Which of the crystals of two elements reaches the wanted minimum direct gap

Task: among 12 crystals of two elements, find one whose minimum direct gap is 4.1 eV, within 0.1 eV. The minimum direct gap comes from PBEsol0 calculations in VASP, done one at a time. The structures come from an earlier relaxation with PBE. The table below gives the mean atomic mass of each candidate, known in advance.

```json
[
  {"candidate": "GaAs (wurtzite)", "mean atomic mass (u)": 72.32},
  {"candidate": "TiO2 (Pbca)", "mean atomic mass (u)": 26.62},
  {"candidate": "Si7Sn (P-43m)", "mean atomic mass (u)": 39.41},
  {"candidate": "TiO2 (P4_2/mnm)", "mean atomic mass (u)": 26.62},
  {"candidate": "InN (wurtzite)", "mean atomic mass (u)": 64.41},
  {"candidate": "BeTe2 (Pa-3)", "mean atomic mass (u)": 88.07},
  {"candidate": "GaAs (zinc blende)", "mean atomic mass (u)": 72.32},
  {"candidate": "CaTe2 (Pa-3)", "mean atomic mass (u)": 98.43},
  {"candidate": "TiO2 (Pbcn)", "mean atomic mass (u)": 26.62},
  {"candidate": "K2S (antifluorite)", "mean atomic mass (u)": 36.75},
  {"candidate": "SnO2 (Pbcn)", "mean atomic mass (u)": 50.24},
  {"candidate": "ZrO2 (Pbcn)", "mean atomic mass (u)": 41.07}
]
```

In crystals of two elements, as earlier results show, the minimum direct gap mostly falls as the mean atomic mass rises: a higher mean atomic mass goes with a smaller minimum direct gap. This guides the search.

Si7Sn is calculated first. The result is 1.3 eV.

The value lies below the target, so the next candidate needs a lower mean atomic mass. TiO2 (Pbca), with 26.62 u, gives 4.5 eV.

That is too high, so the next candidate has a higher mean atomic mass: K2S, with 36.75 u. It gives 4.1 eV.

That settles it: this is the crystal that was looked for.